At what biaxial strain in the (0001) plane does the volume per atom of InGaZnO4 (R3m) come to 11.70 Å³ within 0.03 Å³? I determined this with PBEsol calculations in Quantum ESPRESSO 7.5. The available runs cover -2.4, -1.2, 0, +1.2 and +2.4 % and nothing in between.

My first calculation is at 0 %. It gives 11.65 Å³.
With the value too low, I used what is known from physics: stretching a crystal usually gives it more volume. That pointed me to +1.2 %, and the run gave 11.79 Å³.
No available setting hits the target of 11.70 Å³ within the tolerance. It lies between the results of 0 % and +1.2 %, which are next to each other. Of these two, 0 % comes closest, giving 11.65 Å³. By a straight line between them, the target would be reached at about +0.4 %.